### Search for the biaxial strain in the (001) plane that gives Ge6Te5S (P1) a target band gap

For Ge6Te5S (P1), the biaxial strain in the (001) plane is varied until the band gap equals 0.380 eV within 0.008 eV. All runs use PBEsol in GPAW 26.7.0. Runs can be performed at the following settings only: 0, +0.5, +1 and +1.5 %.

First, 0 % is tried, giving 0.431 eV.
The result from the first run, made at one end of the settings, is too high. The search is thus confined to one side, and +1 % follows. The value obtained is 0.321 eV.
A straight line through the two latest results meets the target at about +0.46 %. The setting +0.5 % is taken as nearest and gives 0.384 eV.
This is close enough to the target. The search was completed in three runs.